One of 12 crystals that contain lithium with a volume per atom of 8.92 Å³, within a tolerance of 0.60 Å³, is sought. The candidates are calculated in turn with MS2, using GPAW 26.7.0. Values of the mean atomic mass, known beforehand for every candidate, are collected in the following table.

```
candidate              mean atomic mass (u)
Li3BrCl2 (P-6m2)                      28.60
Li3AlH6 (R-3)                          5.38
LiAlGe (half-Heusler)                 35.52
Li2ScBiS4 (C2/m)                      49.51
LiMgAs (half-Heusler)                 35.39
Li3Bi (P6_3/mmc)                      57.45
Li2ScAsS4 (C2/m)                      32.75
Na3LiI4 (P-43m)                       72.94
LiLuO2 (I4_1/amd)                     53.48
LiGaO2 (R-3m)                         27.17
LiBr (wurtzite)                       43.42
LiGaC (half-Heusler)                  29.56
```

Among crystals that contain lithium, earlier results indicate that the volume per atom is mostly larger where the mean atomic mass is higher. The candidates are selected with this in mind.

The calculation is first performed for LiMgAs, yielding a volume per atom of 19.46 Å³. This result is too high, so a crystal with a lower mean atomic mass is taken next: LiGaO2, with a mean atomic mass of 27.17 u. It gives 8.98 Å³. This crystal meets the target of 8.92 Å³ within the tolerance and is thus the one that was sought. The search required two runs.